Using the unnamed code with PBE+D3(BJ), we looked for the biaxial strain in the (010) plane at which GaB3P2N2 (Imm2) attains a maximum zone-centre phonon frequency without LO shift of 1160.46 cm⁻¹, accepting results within 4.00 cm⁻¹. Runs are available at -0.8, 0, +0.8 and +1.6 % and at no other settings.

A first run at 0 % returns 1207.89 cm⁻¹. Since the result is too high and one run alone does not show the direction, a second run followed at −0.8 %. It yields 1234.40 cm⁻¹.

Following a straight line through the two most recent runs, we expect the target around +1.43 %. At +1.6 %, the nearest available setting, we obtain 1159.26 cm⁻¹. That result lies within the tolerance, and no further runs were needed. The search took three runs in total.

All of the runs described above are summarised in the following table, in chronological order.

```
strain (%)  max. phonon at Γ, no LO shift (cm⁻¹)
0                                        1207.89
−0.8                                     1234.40
1.6                                      1159.26
```